We look for the biaxial strain in the (0001) plane that brings the density of GaP (wurtzite) to 4.062 g/cm³, allowing a deviation of 0.010 g/cm³. Each run uses PBE in VASP 6.6.1. Calculations can only be carried out at the following settings: -1.5, -0.75, 0, +0.75 and +1.5 %.

The first run, at 0 %, gives 4.012 g/cm³.

The value so far is too low. Since stretching a crystal usually lowers its density, the next setting to try is −0.75 %, which gives 4.062 g/cm³.

This is within the tolerance of the target, so the search ends here.